This entry documents a search for the biaxial strain in the (0001) plane at which MoC (WC type) attains a Fermi velocity of 5.85 ×10⁵ m/s (tolerance 0.01 ×10⁵ m/s), using r2SCAN in the unnamed code. Calculations are available only at the following settings: -0.75, 0, +0.75 and +1.5 %.

The run at 0 %, the first of the series, gives 5.82 ×10⁵ m/s.

Being too low, the result calls for a second run. With no direction known from one run, +1.5 % is chosen, giving 5.71 ×10⁵ m/s.

From the last two points, a linear estimate puts the target at roughly -0.41 %. The nearest setting is -0.75 %, where the result is 5.85 ×10⁵ m/s.

The search therefore ends, having required three runs in total.